Band gap of AlSe (C2/m) as a function of number of layers

At which number of layers does AlSe (C2/m) reach a band gap of 1.15 eV, within 0.02 eV? This is determined by calculations with LDA in GPAW. Input structures: relaxed with r2SCAN+D3(BJ). The data set contains runs at 1, 2, 3 and 5 layers and at no other settings.

Starting value: 1.34 eV at 2 layers.

Since the result exceeds the target and one run cannot show the trend, 5 layers is tried next. Result: 1.16 eV. That lies within the tolerance, so no further runs are made.